**A search over strain along [010] under uniaxial stress for the wanted minimum direct gap of Al2GaSb3 (Imm2)**

The goal is a minimum direct gap of 0.807 eV for Al2GaSb3 (Imm2), within 0.007 eV. We look for the strain along [010] under uniaxial stress that gives it. The runs use PBEsol in VASP 6.6.1. Nothing between the listed points is computed. The available settings are 0, +0.75, +1.5 and +2.25 %.

At 0 %, the first run gives 0.895 eV.

With the extreme setting yielding an excessive value in the first run, the remaining candidates all lie on a single side. The subsequent calculation at +1.5 % returns 0.804 eV. That is close enough to the target. The search took two runs.